For Ni2AsBr (P-4m2), the strain along [100] under uniaxial stress that brings the density to 6.33 g/cm³ within 0.01 g/cm³ was sought through calculations with AM05+U in VASP. Calculations can be performed only at the following settings: 0, +1.2, +2.4 and +3.6 %.

The calculation at 0 %, the first of the series, gave 6.43 g/cm³. The result up to this point was too high. This, together with the fact that stretching a crystal usually lowers its density, led to +2.4 % being calculated next, and 6.33 g/cm³ was obtained. This lies within the tolerance, and the search was ended after two runs.